Lattice parameter c of TaNb2N3 (P-6m2) as a function of share of N replaced by O

At which share of N replaced by O does the lattice parameter c of TaNb2N3 (P-6m2) reach 8.6744 Å, to within 0.0040 Å? Calculations with PBEsol in the unnamed plane-wave code answer this. No setting other than 0, 3.7, 8.33 and 16.67 % can be run.

The first run, at 8.33 %, gives 8.6012 Å.

The value is below the target. With only one run the direction is unclear, so 16.67 % is tried next, giving 8.6734 Å.

The result is within the tolerance. The search is complete after two runs.